Objective: a Debye temperature of 355 K ± 10 K among 11 crystals of space group P-6m2. Method: PBEsol in VASP, one candidate per run. The candidates and their volumes per atom, as obtained in earlier calculations, are listed here.

```
candidate   volume per atom (Å³)
NiRh3                      12.88
Sn2SbCl                    29.40
Sn2SbBr                    30.79
W3Mo2C5                    10.27
KSr2AsCl2                  30.86
KSr2AsBr2                  33.25
MgCuSe2                    21.68
Sn2SbI                     32.72
RbPb2AsBr2                 32.49
Al3Rh                      15.14
CdAgHCO3                   11.93
```

In earlier results for crystals of space group P-6m2, volumes per atom and Debye temperatures mostly moved in opposite directions: a larger volume per atom, a lower Debye temperature. This trend guides the selection here. Run 1: Sn2SbI, 168 K. Since the result is below target, MgCuSe2 is chosen for its smaller volume per atom of 21.68 Å³. It gives 210 K. The value falls short of the target. Next is NiRh3, which has a smaller volume per atom (12.88 Å³). Result: 425 K. Linear estimate from the last two points: volume per atom about 15.75 Å³. The closest remaining candidate is Al3Rh, at 15.14 Å³, which yields 348 K. The value agrees with 355 K within tolerance, which identifies this crystal as the one being searched for.